Selection by density of states near the Fermi level among films that contain vanadium

Which of 8 films that contain vanadium has a density of states near the Fermi level of 0.8 states/eV per atom, within 0.1 states/eV per atom? To answer this, the density of states near the Fermi level is computed for each candidate in turn, with PBEsol in SIESTA 5.4.2. The table below lists the mean nearest-neighbour distance of each candidate as obtained in earlier calculations.

```
candidate       crystal structure                   film  mean nearest-neighbour distance (Å)
VNi2S2(10-11)                   –  8 Å, V at the surface                               2.2300
TiVCN(110)                 P4/mmm                 10.4 Å                               2.0244
Nb3V2N5(11-20)                  –  7 Å, V at the surface                               2.0811
TiVSi4(010)                  Amm2                  7.0 Å                               2.4523
VNiPt(001)                   C2/c                  8.5 Å                               2.4968
VNi2(001)                    Immm                 14.8 Å                               2.4717
VGeO4(010)                   Cmmm                  9.7 Å                               1.8611
VC(001)                 rock salt                 12.3 Å                               2.0111
```

Among films that contain vanadium, earlier calculations indicate that those with a larger mean nearest-neighbour distance generally also have a higher density of states near the Fermi level, and the selection was made on this basis. VGeO4(010) is calculated first and gives 0.4 states/eV per atom. Since the result is too low, VNi2S2(10-11) is chosen next for its larger mean nearest-neighbour distance of 2.2300 Å. Its calculated value is 0.8 states/eV per atom. Its value lies within the tolerance, and it is thus the crystal sought.